At which biaxial strain in the (0001) plane does the in-plane stress of ZnSiN2 (R-3m) come to −10.8 GPa, within 1.0 GPa? This was determined from PBEsol calculations performed in VASP. Runs are available at -1.6, -0.8, +0.8 and +1.6 % and at no other settings.

The search started at +1.6 %, where the value obtained was 9.5 GPa. The next setting, +0.8 %, was selected on physical grounds: the value so far was too high, and more stretching needs more tensile stress. This run gave 4.9 GPa. A linear estimate based on the last two runs places the target near −1.93 %. We therefore calculated at −1.6 %, the closest available setting, and obtained −10.8 GPa. With this value inside the tolerance, the search was concluded.